Using PBE in SIESTA 5.4.2, we calculate the ionisation energy of 8 films that contain strontium, one at a time, until we find one at 5.920 eV within 0.100 eV.

From earlier calculations, we already know the band gap of each candidate. The table below lists these values.

```
candidate         crystal structure                     film  band gap (eV)
Sr2SO(11-20)                   R-3m                    3.9 Å           2.83
SrCl2(110)                 fluorite                   12.2 Å           4.84
Sr2HfTiO6(100)                 I4/m                    8.5 Å           2.89
Sr2HfO4(010)                   Pbam                   10.3 Å           3.17
Sr2HfSnO6(100)                 I4/m                   11.5 Å           2.60
SrCdPbP2(0001)                    –  15 Å, Pb at the surface           0.38
BaSr2PbO4(11-20)                  –   8 Å, Pb at the surface           2.53
SrCaTi2O6(100)                I-42m                   10.9 Å           2.60
```

Earlier results for films that contain strontium show that those with a larger band gap mostly have a higher ionisation energy as well. We use this to guide the choice among the candidates. The first candidate is BaSr2PbO4(11-20), and its ionisation energy comes out at 3.490 eV. The result is below the target. We therefore move to a larger band gap and try SrCl2(110) (4.84 eV), which gives 5.960 eV. With that, this crystal meets the target of 5.920 eV, and no further candidates need checking.